## ZrHf2TiS8 (P-42m): adjusting pressure to reach a given lattice parameter a

The task in this entry is to find the pressure at which the lattice parameter a of ZrHf2TiS8 (P-42m) comes to 6.15 Å, with a tolerance of 0.01 Å. I use PBE in CP2K 2026.2. For this question I am restricted to runs at 0, 2.5, 5, 7.5 and 10 GPa.

A first calculation at 5 GPa yields 6.11 Å.

Because pressure usually shortens the lattice parameters, a value that is too low tells me which side to search. I choose 2.5 GPa and obtain 6.15 Å.

This meets the target of 6.15 Å within the tolerance, so no further run is needed.